The aim was to find the share of Al replaced by Ga at which the band gap of Al3SbAs2 (Imm2) reached 0.45 eV, within 0.06 eV. This was done with PBE calculations in the unnamed plane-wave code. Only the settings 0, 16.7, 50 and 100 % were available for the runs.

The first run, at 0 %, gave 1.13 eV.

Since the first run was at the limit of the range and gave too high a value, every remaining candidate lay on one side of it. The following run used 50 % and returned 0.46 eV.

Since this fell within the tolerance, the search stopped after two runs.